This work finds, by PBEsol calculations with VASP, the pressure for which the c-axis lattice thermal conductivity at 300 K of InCuO2 (R-3m) equals 31.0 W/(m K) to within 0.7 W/(m K). Within this study, simulations are restricted to 0, 3, 6 and 9 GPa.

A first calculation at 6 GPa returns 24.8 W/(m K). The value falls short of the target. Since a single run gives no direction, we try 9 GPa next, obtaining 19.1 W/(m K). Next comes 3 GPa, the setting closest to the linear estimate of about 2.7 GPa. It gives 28.9 W/(m K). Further along, at 0 GPa, the result is 32.4 W/(m K). Although the target of 31.0 W/(m K) falls between the results for 0 GPa and 3 GPa, neither neighbouring setting is within the tolerance. The nearest result, 32.4 W/(m K), comes from 0 GPa. Interpolating linearly gives an estimate of about 1.2 GPa.